### Which of the crystals of space group Pm that contain sulfur has the formation energy I want?

Among 12 crystals of space group Pm that contain sulfur I want to find one with a formation energy of -0.97 eV/atom, within 0.03 eV/atom. The formation energy is computed with rev-vdW-DF2 in CP2K 2026.2 for one candidate after another. Here is the volume per atom of each candidate, as found in earlier calculations.

```
candidate     volume per atom (Å³)
Mo4TeSe4S3                   20.56
HfTiSn2Se3S5                 23.37
W4TeSe3S4                    20.26
WSn3Te7S                     31.23
Pt4TeSe4S3                   21.54
Sn4Se7S                      26.51
W3MoTe4S4                    22.23
NbW3Se2S6                    19.37
W3MoTeSe3S4                  20.06
W2Mo2SeS7                    18.48
WMoSe2S2                     19.58
Ge8Se7S                      24.00
```

Among crystals of space group Pm that contain sulfur, a larger volume per atom has mostly gone with a higher formation energy in earlier results, so I let that steer the search. Starting with WMoSe2S2, I get -0.81 eV/atom. The result is too high. The next candidate should have a smaller volume per atom, so I take W2Mo2SeS7, with 18.48 Å³, and obtain -0.98 eV/atom. That is within the tolerance, so this is the crystal I was looking for.